At which share of Al replaced by Ga does the band gap of AlAs (zinc blende) reach 1.87 eV, within 0.06 eV? We answer this with r2SCAN calculations in GPAW. Before these calculations, we relax all crystal structures with PBE. Our setup supports runs at 0, 25, 50, 75 and 100 % only.

A first run at 50 % returns 1.36 eV.

To find the direction after a result below the target, we run at 100 % and obtain 0.68 eV.

The result moves away from the target, so we reverse the direction and run at 25 %, obtaining 1.42 eV.

The result moves toward the target but falls short, so we continue to 0 % and obtain 1.86 eV.

With the result inside the tolerance around the target of 1.87 eV, the search finishes after four runs.